**Zr2HfCo6Si6 (C2/m): setting the density with the strain along [100] under uniaxial stress**

The question here is at which strain along [100] under uniaxial stress the density of Zr2HfCo6Si6 (C2/m) reaches 7.59 g/cm³, within 0.01 g/cm³. We answer it with LDA calculations in SIESTA. The available settings are limited to -1.5, -0.75, 0, +0.75 and +1.5 %.

Starting at +1.5 %, the result is 7.57 g/cm³. Our current value is too low, and stretching a crystal usually lowers its density. The search therefore moves to 0 %, which gives 7.62 g/cm³. The last two runs, joined by a straight line, put the target at roughly +0.90 %. At +0.75 %, the closest setting to that, the result is 7.60 g/cm³. This is close enough to the target, and no further runs are needed.